Biaxial strain in the (0001) plane and the in-plane stress of Mn2SbAsO6 (R3m)

The aim was to find the biaxial strain in the (0001) plane that brings the in-plane stress of Mn2SbAsO6 (R3m) to 6.7 GPa, within 0.7 GPa. I calculated it with PBE in VASP. The answer has to come from runs at -3, -1.5, +1.5 and +3 %, as I cannot run at any other setting.

At -3 %, the first run gives -7.5 GPa.

So far the value is too low. Since more stretching needs more tensile stress, I moved to +1.5 %, which gives 3.4 GPa.

The linear estimate from the last two runs is about +2.9 %. I used +3 %, the nearest setting available, and it gives 6.4 GPa.

This is within the tolerance, so I ended the search here.